Finding the biaxial strain in the (010) plane that gives W3MoSe8 (Pmm2) the minimum direct gap we want

For W3MoSe8 (Pmm2), we look for the biaxial strain in the (010) plane that brings the minimum direct gap to 1.11 eV, within 0.01 eV. Each run uses PBE+D3(BJ) in VASP 6.6.1. The settings we can actually compute are -2, -1, 0, +1 and +2 %, and that is the full list.

At 0 %, our first calculation gives 1.05 eV. That is too low, and one run doesn't tell us which way to go, so we try +1 % next, which gives 1.12 eV. We now hit 1.11 eV within the tolerance, which finishes the search after two runs.